**Screening crystals of space group P3m1 for a target elastic constant C33**

The target is an elastic constant C33 of 83 GPa, within 6 GPa, among 10 crystals of space group P3m1. The elastic constant C33 is obtained for one candidate at a time from PET-OMat-S calculations in UPET. Values of the mean nearest-neighbour distance, known from earlier calculations, are tabulated below for all candidates.

```
candidate    mean nearest-neighbour distance (Å)
GaIn2SbP2                                  2.541
Al5GaSb3As3                                2.549
CoCuPdSn                                   2.466
B6Sb5As                                    2.229
V2GeSn                                     2.579
LaZnAuSb2                                  2.811
Si5Ge5Pb2                                  2.457
MgSiN2                                     1.795
Co3NiCu8Ag4                                2.559
Cd6TeSeS4                                  2.602
```

Among crystals of space group P3m1, a larger mean nearest-neighbour distance has mostly gone with a lower elastic constant C33 in earlier results, and the search makes use of this. Starting with Si5Ge5Pb2, the calculation gives an elastic constant C33 of 105 GPa. The result lies above the target. Moving to a larger mean nearest-neighbour distance, the next candidate is GaIn2SbP2, at 2.541 Å, and it gives 107 GPa. Against the rule of thumb, GaIn2SbP2 lies further from the target than the previous candidate. The mean nearest-neighbour distance alone therefore does not determine the result, and the search proceeds. Since the value is too high, a candidate with a larger mean nearest-neighbour distance follows, namely Cd6TeSeS4 with 2.602 Å. The calculation gives 79 GPa. This crystal is the one looked for, and no further candidates need to be examined.